Determination of the pressure that gives Zr2SN2 (P6_3/mmc) the required mean nearest-neighbour distance

The aim is to find the pressure at which the mean nearest-neighbour distance of Zr2SN2 (P6_3/mmc) reaches 2.247 Å, within 0.001 Å. This is determined by calculations with PBEsol in Quantum ESPRESSO 7.5. Runs can be carried out at 0, 1.5, 3 and 4.5 GPa only.

Starting at 0 GPa, the value obtained is 2.255 Å. The present value is too high. As pressure usually brings the atoms closer together, the appropriate next setting is 1.5 GPa. The calculation at this setting gives 2.249 Å. Since the previous step moved toward the target without reaching it, the setting is advanced to 4.5 GPa, where the result is 2.237 Å. The target lies between the results at 1.5 GPa and 4.5 GPa, so the next run is made at 3 GPa, between the two. It gives 2.243 Å. No available setting reproduces 2.247 Å within the tolerance. The neighbouring settings 1.5 GPa and 3 GPa bracket the target, and the better of them, 1.5 GPa, gives 2.249 Å. A straight line through both results reaches the target at approximately 2.0 GPa.